This page records a search among 13 crystals that contain aluminium for a minimum direct gap of 1.278 eV, with a tolerance of 0.070 eV. Each candidate is calculated in turn with PBE+D3 in SIESTA.

Earlier calculations provide the formation energy for every candidate, shown here.

```
candidate,formation energy (eV/atom)
AlGaInP3 (Cm),-0.418
AlGaInN3 (Cm),-0.728
AlGa5As6 (Cm),-0.381
AlGa4As5 (I-4),-0.398
Al2InAsP2 (I-4m2),-0.457
Al7BP8 (R3m),-0.512
AlGaSbP (P3m1),-0.285
AlBPN (P-6m2),-0.509
Al5SbAs4 (Cm),-0.418
Al2SeS (P-6m2),-0.846
AlGa4P5 (I-4),-0.483
AlGa4N5 (I-4),-0.880
AlGa2InP4 (P3m1),-0.408
```

Among crystals that contain aluminium, a higher formation energy has mostly gone with a smaller minimum direct gap in earlier results. We use this to choose the next candidate. Starting with AlGa4N5, the result is 2.192 eV. Since the value is too high, a crystal with a higher formation energy comes next. That is AlGaInN3, at -0.728 eV/atom, and it yields 1.317 eV. That matches the target of 1.278 eV, and the search stops after two runs.